For FeNiPdPt (R3m), we look for the biaxial strain in the (10-10) plane that gives a volume per atom of 13.50 Å³ within 0.03 Å³, using PET-OMat-S calculations in UPET 0.3.1. Runs are possible only at -2, -1, 0, +1 and +2 %, and the search therefore stays within this set.

At 0 %, the first calculation yields 13.64 Å³. The current value is too high. Since stretching a crystal usually gives it more volume, the search moves to -2 %, which gives 13.36 Å³. A straight line through the last two runs reaches the target at about -1.0 %. The nearest available setting is -1 %, and it gives 13.49 Å³. This lies within the tolerance, and the search ends after three runs.